Search over pressure for a wanted lattice parameter c of SrAl2PbO6 (P4/mmm)

It was to be found at which pressure the lattice parameter c of SrAl2PbO6 (P4/mmm) comes to 7.43 Å, within 0.01 Å. For this, calculations were run with r2SCAN in VASP. Runs can only be carried out at the following settings: 0, 1.5, 3 and 6 GPa.

A first run was made at 0 GPa and gave 7.48 Å.

It is known that pressure usually shortens the lattice parameters. With the current value too high, the search was therefore moved to 1.5 GPa, where 7.46 Å was found.

The last two runs, joined by a straight line, reach the target at about 3.7 GPa. The run at 3 GPa, the nearest available setting, gave 7.43 Å.

This lies within the tolerance, and the search was stopped after three runs.